This entry follows a search through 12 crystals of space group C222 for a density of states near the Fermi level of 0.414 states/eV per atom, within 0.010 states/eV per atom. Each candidate is calculated in turn with r2SCAN, using VASP. The crystal structures were relaxed with PBEsol before these calculations.

For each candidate, the mean atomic mass is already available:

```
candidate,mean atomic mass (u)
In8CdNi,109.0
In8CdAu,122.8
Ti2WSi6,49.8
CdNiPb8,182.9
AuSn8Sb,126.8
In8AuPd,122.2
Ti2NbO6,31.6
AuPdBi8,197.5
CdNiGe8,75.2
Ga4CdNiBi4,128.6
CdNiSn8,112.1
Ta2WSi6,79.4
```

Among crystals of space group C222, a higher mean atomic mass has mostly gone with a higher density of states near the Fermi level in earlier results, and the search uses that as a guide.

We start with AuSn8Sb, which gives 0.448 states/eV per atom. The result is above the target, so the next candidate should have a lower mean atomic mass. In8CdNi, with 109.0 u, comes out at 0.408 states/eV per atom. That fits, so the search stops with this crystal.